Which of 9 crystals of space group Cmmm that contain oxygen has a minimum direct gap of 2.2 eV, within 0.1 eV? The minimum direct gap is calculated with PBE in CP2K, one candidate at a time. The formation energy of each candidate is known from earlier calculations, as listed below.

```
candidate	formation energy (eV/atom)
Ba2SrHf3O9	-3.4313
Sr3Zr2HfO9	-3.3157
Ba3Zr2HfO9	-3.3431
Ti3SiO8	-2.8602
Pb2Br2O	-0.9087
SrCaZr2O6	-3.2539
BiSbO4	-0.9598
HfSn3O8	-1.9442
Ca3Zr2HfO9	-3.2093
```

The choice is guided by earlier results for crystals of space group Cmmm that contain oxygen: where the formation energy is higher, the minimum direct gap is mostly smaller. The first candidate is HfSn3O8, and its minimum direct gap comes out as 1.4 eV. With the value too low, Ti3SiO8 is tried next for its lower formation energy of -2.8602 eV/atom. Result: 1.5 eV. Below target, so the search moves to a lower formation energy: Ba2SrHf3O9 at -3.4313 eV/atom gives 3.9 eV. Drawing a straight line through the last two points suggests a formation energy of roughly -3.0268 eV/atom, so Ca3Zr2HfO9 (-3.2093 eV/atom) is next. It gives 3.7 eV. Between -3.2093 eV/atom and -2.8602 eV/atom is where the formation energy of the wanted crystal should lie, judging by the results so far and the rule used for the search. No untried candidate lies in that range, so the search ends without a result. The closest value, 1.5 eV, belongs to Ti3SiO8.